**Finding the share of Zn replaced by Hg that gives ZnS (zinc blende) a chosen Young's modulus**

Our question is at what share of Zn replaced by Hg the Young's modulus of ZnS (zinc blende) reaches 43 GPa, allowing a tolerance of 2 GPa. To answer it, we run calculations with PBEsol in VASP. Only 0, 25, 50, 75 and 100 % are available as settings for the runs, and any answer must be chosen from among them.

At 50 %, the starting point of the search, the result is 63 GPa. That lies above the target, and one run alone cannot tell us the direction. A second run at 25 % gives 73 GPa. Using a straight line through the last two points, we estimate that the target lies at about 100 %. The run at 100 %, the nearest available setting, yields 44 GPa. That result is close enough to the target, 43 GPa, and the search ends after three runs.